The task is to find the biaxial strain in the (111) plane that gives CaS (rock salt) a lattice thermal conductivity at 300 K of 26.0 W/(m K) within 0.4 W/(m K). Each run is a PET-OMat-S calculation in UPET. Runs are restricted to the following settings: -1.6, -0.8, 0, +0.8 and +1.6 %.

Starting at 0 %, the result is 22.7 W/(m K). Too low, and one result says nothing about the direction. The next run, at +1.6 %, gives 18.2 W/(m K). A straight line through the last two runs reaches the target at about -1.17 %. The nearest available setting is -0.8 %, which gives 24.6 W/(m K). Drawing a straight line through the last two results gives roughly -1.32 %. The next run is at -1.6 %, the nearest available setting, and gives 26.2 W/(m K). That meets the target within the tolerance, and the search ends there.